Which of 9 crystals of space group P3m1 has an electronic permittivity of 6.17, within 0.10? We calculate the electronic permittivity for one candidate at a time with r2SCAN in the unnamed code. The table below summarizes what earlier calculations give for the band gap of each candidate.

```
candidate,band gap (eV)
La2HSeSF,2.317
MgS,4.136
ScAl2N3,3.343
Zn3PbS4,0.963
Al2GaP3,1.875
Al2GaB3N6,4.182
Mg8Se3S5,3.383
MgZnCdTe3,1.550
AlGaBN3,3.398
```

Looking at earlier results for crystals of space group P3m1, a larger band gap usually comes with a lower electronic permittivity. The search makes use of this. We begin with Al2GaB3N6, whose electronic permittivity comes out as 4.75. With the result below the target, we try Mg8Se3S5, whose band gap of 3.383 eV is smaller. Its result is 3.95. Here the trend fails: Mg8Se3S5 lands further from the target, so factors other than the band gap must play a part. The search goes on. Since the result is below the target, the next candidate should have a smaller band gap. We pick Al2GaP3 (1.875 eV), which gives 7.98. From a linear estimate based on the last two results, the target lies at a band gap of about 2.552 eV. Among those left, La2HSeSF is nearest (2.317 eV) and gives 6.19. This is the crystal we were looking for, so the search stops here.